**Finding a crystal with the wanted band gap among crystals of space group Pm that contain fluorine**

Which of 10 crystals of space group Pm that contain fluorine has a band gap of 5.0 eV, within 0.2 eV? We calculate the band gap one candidate at a time with PBE in Quantum ESPRESSO 7.5. The mean atomic mass of each candidate is known beforehand and is shown below.

| candidate | mean atomic mass (u) |
|---|---|
| LuSbPNF2 | 63.3 |
| MgPt3N3F3 | 70.9 |
| Rb3KCl2F2 | 50.5 |
| MgPd3N3F3 | 44.3 |
| MgPdPt2N3F3 | 62.0 |
| LaLuY2N3F3 | 59.1 |
| MgPd2PtN3F3 | 53.1 |
| SrCaHf2O4F4 | 52.1 |
| RbK3Cl2F2 | 39.0 |
| La2Y2N3F3 | 55.5 |

In earlier results for crystals of space group Pm that contain fluorine, the ones whose mean atomic mass is higher mostly have a band gap that is smaller, so the mean atomic mass is a useful guide here.

We start with MgPd3N3F3, which gives a band gap of 0.0 eV. That is too low, so a crystal with a lower mean atomic mass is next: RbK3Cl2F2, whose mean atomic mass is 39.0 u. It gives 5.0 eV. That matches the target of 5.0 eV, and the search ends after two runs.